Finding the biaxial strain in the (001) plane that gives SiGeO4 (P2_1) a target band gap

We want the biaxial strain in the (001) plane at which SiGeO4 (P2_1) has a band gap of 5.928 eV, give or take 0.004 eV. The runs below use HSE06@PBE in GPAW. The crystal structures were relaxed beforehand with PBE, not with the method used for these values. You can't pick an arbitrary value here. Runs are possible only at -1.5, -0.75, 0, +0.75 and +1.5 %.

I started at 0 %, which gives 5.912 eV. This falls short of the target. To find out which way to move, the next run is at +1.5 %, and it comes out at 5.857 eV. A straight line through the last two runs reaches the target at about -0.44 %. The nearest available setting is -0.75 %, which gives 5.928 eV. The result is within the tolerance around the target, which ends the search after three runs.